## The biaxial strain in the (010) plane at which Li2PNO2 (Cmc2_1) reaches the wanted volume per atom

For Li2PNO2 (Cmc2_1), we want a volume per atom of 9.959 Å³ (within 0.030 Å³) and ask which biaxial strain in the (010) plane gives it. Calculations with SevenNet-0 in SevenNet 0.13.0 were used to find out. The calculations could be done at 0, +1, +2 and +3 % only.

At 0 %, the result is 9.877 Å³.

Our current value is too low. From physics we expect that stretching a crystal usually gives it more volume. Following that, we chose +1 %, and it gave 10.018 Å³. We could not find a setting that hits 9.959 Å³ within the tolerance. It sits between the results of the neighbouring settings 0 % and +1 %. Of these, +1 % comes closest with 10.018 Å³. Drawing a straight line between them suggests the target would be reached at about +0.6 %.